At which strain along [001] under uniaxial stress does the volume per atom of AlGa3InSb5 (Pm) reach 30.16 Å³, within 0.03 Å³? Calculations with PBEsol in VASP answer this. Only the values 0, +1, +2 and +3 % can be sampled in the calculations.

A first run at 0 % yields 29.98 Å³. The value is too low at this point. We moved to +2 %, since stretching a crystal usually gives it more volume. The new value is 30.31 Å³.

A linear estimate from the last two runs puts the target near +1.1 %. The closest setting is +1 %. It gives 30.15 Å³. The value is within the tolerance. No further runs are needed. The search took three runs.